The question for CoNi2Sn6 (I4/mmm) is at which biaxial strain in the (001) plane its mean nearest-neighbour distance reaches 2.638 Å, within 0.001 Å. We answer it with LDA calculations in SIESTA 5.4.2. It is worth keeping in mind that the runs are limited to a fixed set of settings, namely -2.4, -1.6, -0.8 and 0 %.

A first calculation at 0 % yields 2.646 Å.

As stretching a crystal usually moves its atoms apart, and the present value is too high, the search moves towards −1.6 %. With this setting we obtain 2.630 Å.

A linear estimate based on the last two runs places the target at roughly −0.80 %. At −0.8 %, the closest setting we can use, the result is 2.638 Å.

The result therefore meets the target of 2.638 Å within the tolerance, and we end the search.